At which biaxial strain in the (0001) plane does the minimum direct gap of Se (P3_221) reach 0.357 eV, within 0.010 eV? vdW-DF-cx calculations in SIESTA are used to find out. Runs are available only at -1, -0.5, 0, +0.5 and +1 %.

At 0 %, the starting point, the result is 0.410 eV. The value exceeds the target. With a single point the direction is unknown, so the next run is at +1 %, giving 0.510 eV. A straight line through the last two runs reaches the target at about -0.53 %. The nearest available setting, -0.5 %, gives 0.358 eV. The search ends at -0.5 %, where the value of 0.358 eV is within tolerance.